### Using thickness of a film with (11-20) faces to adjust the density of states near the Fermi level of CoNiO2 (R-3m)

Our task is to find the thickness of a film with (11-20) faces that brings the density of states near the Fermi level of CoNiO2 (R-3m) to 0.711 states/eV per atom, within 0.020 states/eV per atom. Each trial is a calculation with r2SCAN, run in VASP. Before these calculations, each structure had been relaxed with PBEsol. Not every setting can be computed. The runs are limited to 4.2, 5.6, 7 and 8.3 Å.

The first run, at 8.3 Å, gives 0.410 states/eV per atom. The opening run, at one extreme of the settings, fell short of the target. Because of this, only settings on one side are left. We try 7 Å next and obtain 0.478 states/eV per atom. Still short of the target, we push on in the same direction. At 4.2 Å the value is 0.714 states/eV per atom. That is close enough to 0.711 states/eV per atom, and we can stop here.